I search 14 crystals of space group Pm for a net spin moment per atom of 1.82 μB, allowing 0.07 μB. One candidate at a time, I compute the net spin moment per atom with r2SCAN in VASP 6.6.1. The geometries come from a prior relaxation with PBE.

I start from the densities of states near the Fermi level found in earlier calculations, listed here for each candidate.

```
candidate    DOS within 0.2 eV of the Fermi level (states/eV per atom)
MnFe3B4                                                           0.53
Mn3Ni3Sn2                                                         0.51
Co2Pd4SiGe2                                                       0.39
FeMoPbP                                                           0.67
Co2Ni2PtSi3                                                       0.52
TiAlGa2P4                                                         0.36
V2NiPt3Si2                                                        0.53
MnFe4Pd3Pt2                                                       0.60
FeMoSbP                                                           0.61
GaFe3Mo3Ge                                                        0.49
Hf3MoSi4                                                          0.38
MnCoSb2As2                                                        0.35
MnFe4Ni3Pt2                                                       0.63
CoNi3Ag2Sn2                                                       0.56
```

Earlier results for crystals of space group Pm show that those with a higher density of states near the Fermi level mostly have a larger net spin moment per atom. I use this to choose the next candidate.

First I calculate Hf3MoSi4: 0.09 μB. Too low. I move to a higher density of states near the Fermi level and choose MnFe4Ni3Pt2 (0.63 states/eV per atom), which gives 1.85 μB. That matches the target of 1.82 μB within the tolerance, so I stop here.